# Crystals of space group P3_221 screened for a wanted density

We searched 8 crystals of space group P3_221 for one with a density of 6.7 g/cm³, within 0.2 g/cm³. Each candidate was calculated in turn with PET-OMAD-S in UPET 0.3.1.

The mean atomic mass of each candidate is known and given in the table.

```
candidate  mean atomic mass (u)
SnO2                       50.2
SiSe2                      62.0
Te                        127.6
Se                         79.0
HgTe                      164.1
SiO2                       20.0
SiS2                       30.7
GeO2                       34.9
```

The choice of candidates followed a trend from earlier results for crystals of space group P3_221. In these, the mean atomic mass and the density mostly rise together.

The first calculation, for SiO2, gives 2.6 g/cm³.

The value is too low. The next candidate, Te, has a higher mean atomic mass of 127.6 u and gives 6.7 g/cm³.

It is therefore the crystal we were looking for. The search took two runs.